Screening crystals of space group C2/m for a given band gap

Target: a band gap of 0.885 eV, within 0.100 eV, among 14 crystals of space group C2/m. Candidates are computed one by one using WC in GPAW 26.7.0. All crystal structures had been relaxed with PBEsol before these calculations. Each candidate with its known mean atomic mass:

| candidate | mean atomic mass (u) |
|---|---|
| RuSnPb2O6 | 73.02 |
| HfSe4C | 84.40 |
| Mg4ZrTiO8 | 26.02 |
| ZrSi3O8 | 25.29 |
| Ta2Co3RhRu2 | 105.47 |
| Ta8Nb2Ge5 | 133.10 |
| SiGe3O8 | 31.16 |
| Mg4ZrHfO8 | 35.35 |
| CdP2O6 | 30.04 |
| Mn4FeNiB4 | 37.75 |
| YAl2GaN4 | 33.58 |
| ScGaCu2O4 | 38.22 |
| TiGe3O8 | 32.81 |
| In2O3 | 55.53 |

Following earlier results for crystals of space group C2/m, in which a higher mean atomic mass mostly came with a smaller band gap, the choice is made accordingly. First up is Ta8Nb2Ge5: 0.000 eV. Since the value is too low, we pick Ta2Co3RhRu2 with its lower mean atomic mass (105.47 u) and obtain 0.000 eV. Too low. Next is HfSe4C, with the lower mean atomic mass of 84.40 u, giving 0.000 eV. Below the target, hence In2O3 next, whose mean atomic mass of 55.53 u is lower. Result: 0.889 eV. That matches 0.885 eV within tolerance, and this crystal is the one looked for, found after four runs.